Search over thickness of a film with (11-20) faces for TaNbN2 (P-6m2), target mean nearest-neighbour distance 2.104 Å within 0.002 Å, using PET-OMat-S in UPET. Settings other than 4.4, 5.8, 7.3 and 8.8 Å cannot be run.

At 7.3 Å the result is 2.139 Å. Too high. A second run at 8.8 Å shows which way to go. It gives 2.150 Å. The step went the wrong way, so next is 4.4 Å on the other side: 2.104 Å. The target of 2.104 Å is met within tolerance, so the search stops here.